To find a band gap of 2.59 eV, within 0.07 eV, among 8 crystals of space group P-43m, we calculate the band gap of single candidates in turn, with PBE0@PBE in GPAW. The crystal structures used here had been relaxed beforehand with PBEsol. Before any calculation, we already know the mean atomic mass of each candidate, as listed below.

| candidate | mean atomic mass (u) |
|---|---|
| ZnCd3Se4 | 89.81 |
| Na5Li3O4 | 16.65 |
| ZnCd3Te4 | 114.13 |
| Na3CaYSe4 | 57.09 |
| ZnCd3S4 | 66.36 |
| Zn3BeSe4 | 65.13 |
| Zn4Te3Se | 90.41 |
| Be4Te3Se | 62.23 |

Earlier results for crystals of space group P-43m show that those with a higher mean atomic mass mostly have a smaller band gap. We use this to guide the choice.

We begin with ZnCd3S4, for which the calculation gives 3.00 eV. This is too high, so we turn to a crystal with a higher mean atomic mass: Zn4Te3Se, whose mean atomic mass is 90.41 u. It gives 2.67 eV. Since we are above the target, we choose a crystal with a higher mean atomic mass. ZnCd3Te4, at 114.13 u, gives 2.34 eV. After three runs, the search ends without a match. Taken together, the results so far and the rule that guided the search place the wanted crystal at a mean atomic mass between 90.41 u and 114.13 u, yet none of the untried candidates falls in that range. The closest result was that of Zn4Te3Se, at 2.67 eV.